Using PBEsol in VASP, we look for the strain along [100] under uniaxial stress at which Fe2Ni9Pt (Cmmm) reaches a volume per atom of 10.973 Å³, allowing 0.007 Å³ either way. Only a fixed set of settings is available for runs, namely -1.6, -0.8, 0, +0.8 and +1.6 %.

The first result, at -0.8 %, is 10.933 Å³.
Given that stretching a crystal usually gives it more volume, and with the last value too low, the search moves on to +0.8 %. That run gives 11.003 Å³.
Drawing a straight line through the last two results puts the target near +0.11 %. We run the closest setting, 0 %, and get 10.968 Å³.
The target of 10.973 Å³ is met within the tolerance, and the search ends here.